## Candidates for a given elastic constant C11 from crystals that contain cadmium

The question is which of 10 crystals that contain cadmium has an elastic constant C11 of 64.43 GPa, within 1.00 GPa. The elastic constant C11 is calculated one candidate at a time with PET-OMat-S+D3(BJ) in UPET 0.3.1. Earlier calculations give the mean nearest-neighbour distance for every candidate. The following table lists them.

```
candidate	mean nearest-neighbour distance (Å)
Cd6TeS5 (P31m)	2.56
Cd4HgS5 (R3m)	2.54
ScCd2CuS4 (I-42m)	2.38
MgZn2Cd2Te5 (R3m)	2.71
Cd2PI (R3m)	2.61
Cs2Cd3SeN2 (P6/mmm)	2.62
Zn2CdTe2Se (I-4m2)	2.60
HgCdTe2 (R3m)	2.83
Cd4Te2SeS (P-42m)	2.65
MgCdSn2As4 (I-4)	2.61
```

The choice of candidates follows a trend seen in earlier results for crystals that contain cadmium. In these, a larger mean nearest-neighbour distance usually comes with a lower elastic constant C11.

1. The first candidate is HgCdTe2. Its elastic constant C11 comes out as 59.69 GPa.
2. This is too low. A crystal with a smaller mean nearest-neighbour distance is next: MgZn2Cd2Te5, with 2.71 Å. It gives 64.16 GPa.

This matches the target of 64.43 GPa within the tolerance. It is the crystal that was sought.